**Tuning the lattice parameter c of In2Se3 (P6_1) by pressure**

We search for the pressure that brings the lattice parameter c of In2Se3 (P6_1) to 18.958 Å within 0.030 Å, using LDA in VASP 6.6.1. Runs are available at 0, 0.5, 1, 1.5 and 2 GPa and at no other setting.

At 0 GPa, the first calculation yields 19.134 Å. The value so far is too high. Since pressure usually shortens the lattice parameters, the search moves to 1 GPa, which gives 18.793 Å. A straight line through the last two runs reaches the target at about 0.52 GPa. The nearest available setting, 0.5 GPa, gives 18.966 Å. The value is close enough to the target, so the search concludes after three runs.